One at a time, candidates from 8 crystals of the CsCl type are calculated with PBE+D3(BJ) in VASP until one shows a density of 8.91 g/cm³, within 0.10 g/cm³.

Below, each candidate is listed with its mean atomic mass, which is already known.

| candidate | mean atomic mass (u) |
|---|---|
| RbAu | 141.22 |
| TiNi | 53.28 |
| TiAl | 37.42 |
| AlCo | 42.96 |
| MgRh | 63.61 |
| NbTe | 110.25 |
| InRh | 108.86 |
| PbS | 119.63 |

For crystals of the CsCl type, previous results indicate that the density is mostly higher where the mean atomic mass is higher. The search uses this to select candidates.

The first candidate is AlCo, whose density comes out as 6.38 g/cm³.

This is too low, so a crystal with a higher mean atomic mass comes next: InRh, with a mean atomic mass of 108.86 u. It gives 11.02 g/cm³.

To bring the value down, a crystal with a lower mean atomic mass is needed. MgRh, with 63.61 u, gives 7.28 g/cm³.

Across three runs, the search narrowed the mean atomic mass of the wanted crystal to the interval from 63.61 u to 108.86 u, as the results and the guiding rule require. The candidate list holds no untried crystal in that interval, and the search ends without a result. The closest value obtained was that of MgRh, 7.28 g/cm³.